### Selection of a crystal with a target mean nearest-neighbour distance from crystals that contain zinc

Which of 11 crystals that contain zinc has a mean nearest-neighbour distance of 2.448 Å, within 0.020 Å? The candidates are calculated one by one with r2SCAN in VASP 6.6.1. The mean atomic mass of each candidate is already known and is listed below.

| candidate | structure | mean atomic mass (u) |
|---|---|---|
| Zn2TeS | R3m | 72.6 |
| ZnSn3 | P6_3/mmc | 105.4 |
| MgZn5Te6 | P-31m | 93.1 |
| Zn2GeSnAs4 | I-42m | 77.7 |
| ZnCd3Se2S2 | Cm | 78.1 |
| MgZn3Bi2S | P4/mmm | 95.8 |
| Mg6ZnO7 | I4/mmm | 23.1 |
| ZnCd2HgSe4 | P3m1 | 100.8 |
| MgZn3Cd4Te5Se3 | Pm | 96.6 |
| Zn2TeSe | Pmc2_1 | 84.3 |
| ZnAg2SnS4 | Ama2 | 66.0 |

Earlier results for crystals that contain zinc show that those with a higher mean atomic mass mostly have a larger mean nearest-neighbour distance. This guides the choice of candidates. The first crystal calculated is ZnCd3Se2S2, with the result 2.472 Å. With the value too high, Zn2GeSnAs4 is chosen next for its lower mean atomic mass of 77.7 u. Its result is 2.470 Å. As the value exceeds the target, the next candidate is chosen with a lower mean atomic mass. This is Zn2TeS (72.6 u), which yields 2.416 Å. The search ends here without a match. Taken together with the guiding rule, the results so far place the mean atomic mass of the wanted crystal between 72.6 u and 77.7 u, yet none of the untried candidates falls in this interval. The closest result, obtained after three runs, was that of Zn2GeSnAs4, at 2.470 Å.